## Matching a target density within a set of crystals that contain nitrogen

To find a crystal with a density of 11.218 g/cm³ (tolerance 0.200 g/cm³) among 11 crystals that contain nitrogen, we calculated candidates individually with PBEsol in the unnamed plane-wave code. The mean atomic mass of each candidate is already known and listed below.

| candidate | structure | mean atomic mass (u) |
|---|---|---|
| TaVCN | P-6m2 | 64.48 |
| Y3ZnN | Pm-3m | 69.22 |
| HfSi3CN3 | P4mm | 39.60 |
| GaIn5N6 | P31m | 60.66 |
| Ta2Nb3N5 | C2/m | 71.07 |
| Ga2Ni2N | P4/mmm | 54.17 |
| GaAl3N4 | Pm | 25.84 |
| Lu3Si5N9O | Pbcm | 44.86 |
| TiMo2CN2 | P-6m2 | 46.63 |
| HfNbMo2N4 | P4/mmm | 64.92 |
| YSc2N3 | P-3m1 | 36.81 |

Among crystals that contain nitrogen, a higher mean atomic mass has mostly gone with a higher density in earlier results. The search was guided by this relation.

Starting with TaVCN, we obtain a density of 9.401 g/cm³. Next, Ta2Nb3N5 was chosen for its higher mean atomic mass of 71.07 u, since the previous value was too low. It yields 11.198 g/cm³. Accordingly, this is the crystal being sought, found after two runs.